### Maximum zone-centre phonon frequency without LO shift across crystals of four elements

Which of 9 crystals of four elements has a maximum zone-centre phonon frequency without LO shift of 183.91 cm⁻¹, within 20.00 cm⁻¹? Candidates are calculated one at a time with PET-OMat-S in UPET 0.3.1.

Earlier calculations already give the mean nearest-neighbour distance of every candidate, listed below.

| candidate | structure | mean nearest-neighbour distance (Å) |
|---|---|---|
| Fe2NiRuB2 | Fmm2 | 2.184 |
| NiCuAgSn | Pmn2_1 | 2.680 |
| AlGa2Sb2N | P3m1 | 2.313 |
| Fe3Cu4Pd3Pt2 | P2/m | 2.615 |
| Sr2InPS6 | Pmm2 | 2.416 |
| NbAl2Co8Ag | P3m1 | 2.455 |
| Y2Sc2BN5 | R3m | 2.234 |
| Hg8Te3SeS4 | P3m1 | 2.655 |
| Nb2GaAsS4 | P-3m1 | 2.516 |

Earlier results for crystals of four elements show that those with a larger mean nearest-neighbour distance mostly have a lower maximum zone-centre phonon frequency without LO shift. This guides the choice among the candidates.

First candidate: Nb2GaAsS4, with a maximum zone-centre phonon frequency without LO shift of 423.17 cm⁻¹. The result lies above the target, so the search moves to a larger mean nearest-neighbour distance. NiCuAgSn, at 2.680 Å, gives 196.26 cm⁻¹. That matches the target within tolerance, and the search ends with this crystal.